**Matching a prescribed maximum zone-centre phonon frequency without LO shift within crystals of space group Cmmm**

Calculations with PBEsol in VASP, carried out for one candidate at a time, are used to find which of 9 crystals of space group Cmmm has a maximum zone-centre phonon frequency without LO shift of 806.5 cm⁻¹ within 20.0 cm⁻¹.

From earlier calculations, the candidates have the following values of bulk modulus.

```
candidate  bulk modulus (GPa)
Al3Pd5                    181
Si2SnPbO8                 223
Ir3RuO8                   298
AlIn3Pt2                  113
NbAl6W                    144
W2MoO9                    180
GePbO4                    176
Al3Ag                      93
TiSiO4                    257
```

For crystals of space group Cmmm, previous results show a higher maximum zone-centre phonon frequency without LO shift in most cases where the bulk modulus is higher. This relation directs the search. The search begins with TiSiO4, whose maximum zone-centre phonon frequency without LO shift comes out as 848.7 cm⁻¹. This is too high, so a crystal with a lower bulk modulus is taken next: Si2SnPbO8, whose bulk modulus is 223 GPa. It gives 793.7 cm⁻¹. This crystal thus meets the target of 806.5 cm⁻¹ within the tolerance and ends the search after two runs.